### Search among crystals that contain lutetium for a target minimum direct gap

The question was which of 11 crystals that contain lutetium had a minimum direct gap of 7.610 eV, within 0.100 eV. It was answered by r2SCAN calculations in GPAW 26.7.0, one candidate after another. The crystal structures had been relaxed with PBEsol before these calculations.

The table below gives the known mean atomic mass of each candidate.

```
candidate          mean atomic mass (u)
LiLuF4 (P2/c)                        43
LuAlO3 (P6_3/mmc)                    50
LuTaO4 (P2/c)                        70
LuCuIN (P3m1)                        95
Lu2O3 (P-3m1)                        80
LaLuAl2O6 (Imm2)                     46
LuCuBrN (P3m1)                       83
LaLuAl2O6 (R32)                      46
NaLuS2 (R-3m)                        66
LuGa2InO6 (P-3m1)                    53
LaLuO3 (P3m1)                        72
```

Earlier results for crystals that contain lutetium showed that those with a higher mean atomic mass mostly had a smaller minimum direct gap. This guided the choice of candidates.

First, Lu2O3 was calculated, giving 4.583 eV.

To raise the value, a lower mean atomic mass was needed. LuAlO3, with a mean atomic mass of 50 u, came next and gave 4.578 eV.

Contrary to the rule of thumb, LuAlO3 took the value further from the target. The mean atomic mass alone did not decide the outcome, and the search went on. Since the value was too low, LaLuAl2O6 (Imm2) was calculated next, as its mean atomic mass of 46 u was lower. The result was 5.018 eV.

This was too low, so a crystal with a lower mean atomic mass came next: LiLuF4, with a mean atomic mass of 43 u. It gave 7.549 eV.

With this, the crystal matching 7.610 eV had been found, after four runs.